Search for the biaxial strain in the (010) plane that brings the minimum direct gap of ScInO3 (C2/m) to 2.72 eV, within 0.02 eV. The values are calculated with PBE in Quantum ESPRESSO 7.5. The set of possible settings is fixed. It consists of 0, +1, +2 and +3 %.

First run: +2 %, giving 2.67 eV. A second run is needed to find the direction, since the value is too low. At +3 % it gives 2.59 eV.

A straight line through the last two runs reaches the target at about +1.4 %. The nearest available setting is +1 %. It gives 2.75 eV. Neighbouring settings +1 % and +2 % bracket the target 2.72 eV. Both results miss the tolerance. So no available setting works. The nearest result belongs to +1 %: 2.75 eV. Interpolating linearly gives about +1.4 %.